Calculations with PBE in the unnamed code were used to determine at which pressure the width of the top valence band of SiC (P6_3mc) came to 2.66 eV, within 0.01 eV. Runs could be performed only at -2, -1, 0, 1.8, 4.2, 9, 18, 30, 45 and 60 GPa.

The first value obtained, at 9 GPa, was 2.49 eV. The value lay below the target, but one run did not indicate the direction of change. A second run at −2 GPa gave 2.41 eV.

Drawing a straight line through the last two results placed the target near 32.4 GPa. The closest setting available was 30 GPa, and it gave 2.59 eV. A straight line through the last two runs reached the target at about 42.4 GPa. The nearest available setting was 45 GPa, which gave 2.66 eV. Since this fell within the tolerance, the search stopped after four runs.

For reference, the runs were gathered in the following table in chronological order.

| pressure (GPa) | top valence band width (eV) |
|---|---|
| 9 | 2.49 |
| −2 | 2.41 |
| 30 | 2.59 |
| 45 | 2.66 |